Task: among 10 crystals that contain aluminium, find one with an effective hole mass of 0.22 mₑ, within 0.01 mₑ. I compute one candidate at a time, using LDA in GPAW 26.7.0. I start from the band gaps calculated earlier for each candidate.

```
candidate   structure  band gap (eV)
AlInP2          P-4m2          1.450
Ba2TaAlO6       Fm-3m          3.626
Al2GaAs3       Cmc2_1          1.234
AlPN2             R3m          0.319
LiAlSe2          R-3m          1.424
Al2InSbP2       I-4m2          0.922
Al4AsP3         P-43m          1.134
Al2AsP            R3m          1.238
AlGa3Sb4        P-43m          0.395
Al3GaSb3As        R3m          0.330
```

My choice follows earlier results for crystals that contain aluminium, in which the effective hole mass is mostly larger where the band gap is larger.

Starting with AlGa3Sb4: 0.07 mₑ. Below target. The next choice is Al2InSbP2, with a larger band gap of 0.922 eV, giving 0.21 mₑ. This crystal meets the target. Done after two runs.